# Finding the thickness of a film with (110) faces that gives InAs (zinc blende) a chosen band gap

The question for InAs (zinc blende) is at which thickness of a film with (110) faces its band gap reaches 0.818 eV, within 0.060 eV. We answer it with PBE calculations in VASP. The calculations can only be run at the following settings: 4.4, 8.8, 13.1 and 17.5 Å.

Our first run is at 13.1 Å. It gives 0.494 eV. That is too low, and a single run does not show which way to move, so a second run follows at 17.5 Å. It gives 0.333 eV.

The direction was wrong, and we switch to 4.4 Å, on the other side. There the value is 1.495 eV. Since the results at 4.4 Å and 13.1 Å bracket the target, we choose 8.8 Å, which lies between them, and obtain 0.786 eV. This is within the tolerance of the target, so the search ends here.